### Search among crystals of space group Cm for a wanted band gap

The search covers 11 crystals of space group Cm. Sought: a band gap of 0.422 eV within 0.100 eV, calculated with r2SCANh in VASP 6.6.1, one candidate per run. Geometries come from an earlier relaxation with r2SCAN. Each candidate's mean atomic mass is already available:

| candidate | mean atomic mass (u) |
|---|---|
| Sn2Sb2Te3S2 | 103 |
| AlGa2In2As4P | 73 |
| Mg2ZrHfTi2O10 | 36 |
| TaNbAs2 | 106 |
| Al3Ga3Sb2As4 | 69 |
| Mg2ZnCdSe4 | 68 |
| Zn2CdHg3Te3S3 | 110 |
| CuCNO | 26 |
| Mg2ZnCdS4 | 44 |
| Mg2Zn3Cd2HgTe8 | 106 |
| Mg2ZnCdTe4 | 92 |

For crystals of space group Cm, mean atomic mass and band gap have mostly moved in opposite directions in earlier results: a higher mean atomic mass, a smaller band gap. Candidates are picked accordingly. For Mg2ZrHfTi2O10, calculated first, the result is 4.361 eV. Since the value is above the target, Zn2CdHg3Te3S3 follows, with its higher mean atomic mass of 110 u. It gives 0.412 eV. This crystal meets the target within tolerance, found after two runs. End of search.